Finding a target minimum direct gap among crystals that contain boron

This search looks for a crystal with a minimum direct gap of 4.46 eV, within 0.10 eV, among 12 crystals that contain boron. Each candidate in turn gets a revTPSS calculation in VASP.

From earlier calculations, the mean nearest-neighbour distance of every candidate is already known:

| candidate | structure | mean nearest-neighbour distance (Å) |
|---|---|---|
| ScBO3 | R-3c | 1.54 |
| GaB3As4 | Pmm2 | 2.13 |
| BSbO4 | P6_422 | 1.54 |
| BSbO4 | P3_121 | 1.55 |
| LaScB2S6 | R-3 | 2.01 |
| BAs | wurtzite | 2.07 |
| AlB2PN2 | I-4m2 | 1.78 |
| B2PN | P3m1 | 1.70 |
| ScBN2 | P3m1 | 1.70 |
| Al2GaBN4 | I-42m | 1.73 |
| B4AsP3 | Amm2 | 1.97 |
| LiAgB2O4 | I-4 | 1.68 |

Among crystals that contain boron, a larger mean nearest-neighbour distance mostly goes with a smaller minimum direct gap, according to earlier results. The search uses this to choose among the candidates. The search begins with LiAgB2O4. Its minimum direct gap comes out at 3.30 eV. The result lies below the target. We move to a smaller mean nearest-neighbour distance and take ScBO3 (1.54 Å), which yields 4.42 eV. With this result, the crystal matches the target, and the search finishes.